# Finding the biaxial strain in the (100) plane that gives ScAl3O6 (Cm) a chosen mean nearest-neighbour distance

Task: find the biaxial strain in the (100) plane that brings the mean nearest-neighbour distance of ScAl3O6 (Cm) to 1.8323 Å. The result may deviate by 0.0010 Å. We compute with WC in SIESTA 5.4.2. The search is limited to the settings 0, +1.2, +2.4 and +3.6 %.

The search begins at 0 %. This gives 1.8190 Å. The value so far is too low. We know that stretching a crystal usually moves its atoms apart. The next setting is therefore +1.2 %. It gives 1.8269 Å. A straight line through the last two runs reaches the target at about +2.0 %. The nearest available setting is +2.4 %. It gives 1.8325 Å. This is within the tolerance. The search ends.